Tuning the volume per atom of CoPt2Rh (C2/m) by strain along [001] under uniaxial stress

At which strain along [001] under uniaxial stress does the volume per atom of CoPt2Rh (C2/m) reach 13.74 Å³, within 0.01 Å³? Calculations with PBEsol in the unnamed plane-wave code answer this. Values are available at -2, -1, 0, +1 and +2 %. Other settings have no entries.

Run 1 is at −1 %. The result is 13.69 Å³.

The last value was too low. It is known that stretching a crystal usually gives it more volume. The next run therefore uses 0 %, and the result is 13.74 Å³. That is within the tolerance. In total the search took two runs.